Starting from 14 crystals of space group P4/nmm, candidates were calculated one by one with HSE06@PBE in GPAW to find one with a band gap of 1.04 eV, within 0.20 eV. The crystal structures had been relaxed with PBE+D3(BJ) before these calculations.

The table below gives the known mean atomic mass of each candidate.

```
candidate  mean atomic mass (u)
CaCdF4                       38
CdSnO2                       66
Sb2S2O                       65
SrCaF4                       34
LaBiS2O                      86
SrHBr                        56
SrPbF4                       62
Bi2S2O                      100
ZnSe                         72
CaBiS2F                      66
CaSnF4                       39
ZnSnO2                       54
SrBiS2F                      76
BiIO                        117
```

The choice of the next candidate was guided by earlier results for crystals of space group P4/nmm: in these, a higher mean atomic mass was mostly found together with a smaller band gap.

The search began with CdSnO2, whose band gap came out as 1.52 eV. This was too high, so a crystal with a higher mean atomic mass came next: ZnSe, with a mean atomic mass of 72 u. It gave 2.48 eV. ZnSe did not follow the rule of thumb, and its result lay further from the target. The mean atomic mass was thus not all that counted, and the search went on. Being too high, this pointed to a crystal with a higher mean atomic mass. The choice was LaBiS2O, with 86 u, and it gave 1.27 eV. The value exceeded the target, so the search moved to a higher mean atomic mass, taking Bi2S2O (100 u). It gave 1.18 eV. With this, the crystal matching 1.04 eV had been found, after four runs.